The aim is to find, among 10 crystals that contain sodium, a crystal whose Debye temperature is 241 K, to within 10 K. Candidates are calculated one after the other using PET-OMAD-S in UPET. Earlier calculations already give the mean nearest-neighbour distance for every candidate, as listed here.

| candidate | structure | mean nearest-neighbour distance (Å) |
|---|---|---|
| NaCaP | P-62m | 2.8831 |
| Na4Mg3ZnAs4 | I-42m | 2.7566 |
| Na3PSe4 | I-43m | 2.5040 |
| Na4H3F | Pm-3m | 2.3731 |
| Rb3NaBr4 | Pm-3m | 3.3452 |
| NaAlS2 | I-42d | 2.3868 |
| Na2MoSiO6 | R-3 | 1.9281 |
| CsNa3I4 | Pm-3m | 3.4547 |
| Na2Se | antifluorite | 2.9370 |
| NaTaN2 | R-3m | 2.1998 |

Earlier results for crystals that contain sodium show that those with a larger mean nearest-neighbour distance mostly have a lower Debye temperature, which helps guide the choice.

First up is Na4H3F, with a result of 507 K.

Since the result is above the target, a crystal with a larger mean nearest-neighbour distance comes next. Na2Se, at 2.9370 Å, gives 255 K.

Too high. Moving to a larger mean nearest-neighbour distance, the next choice is Rb3NaBr4 (3.3452 Å), which yields 152 K.

After three runs, the search ends without a match. The results so far and the rule that guided the search point to a mean nearest-neighbour distance between 2.9370 Å and 3.3452 Å, but none of the untried candidates falls in that range. The closest result was that of Na2Se, at 255 K.